The goal is a crystal with a band gap of 0.846 eV, within 0.100 eV, from a pool of 10 films with (001) faces. Calculations with r2SCAN, run in the unnamed code, check the candidates one by one.

Each candidate's mean nearest-neighbour distance has been calculated before. The values are as follows.

| candidate | crystal structure | film | mean nearest-neighbour distance (Å) |
|---|---|---|---|
| RuSi(001) | P2_13 | 11.7 Å | 2.394 |
| Nb2Cu3O8(001) | P-1 | 11.5 Å | 1.881 |
| Li2SO4(001) | P2_1/c | 7.9 Å | 1.595 |
| SiO2(001) | rutile | 16.2 Å | 1.722 |
| Ni(001) | fcc | 21.1 Å | 2.442 |
| RuWO4(001) | P-42_1m | 11.3 Å | 1.874 |
| CoP2(001) | P2_1/c | 10.2 Å | 2.159 |
| LaRhSi(001) | P2_13 | 6.3 Å | 2.467 |
| MgTe(001) | rock salt | 9.0 Å | 2.902 |
| AlInPd16(001) | – | 8 Å, In at the surface | 2.694 |

Among films with (001) faces, a larger mean nearest-neighbour distance has mostly gone with a smaller band gap in earlier results, and the search uses this to pick candidates.

For SiO2(001), the first candidate, the result is 3.357 eV.

The value is above the target, so the next choice is CoP2(001), with a larger mean nearest-neighbour distance of 2.159 Å, and it gives 0.000 eV.

The result lies below the target. We move to a crystal with a smaller mean nearest-neighbour distance, Nb2Cu3O8(001) (1.881 Å), and get 0.829 eV.

This crystal meets the target, and the search stops here.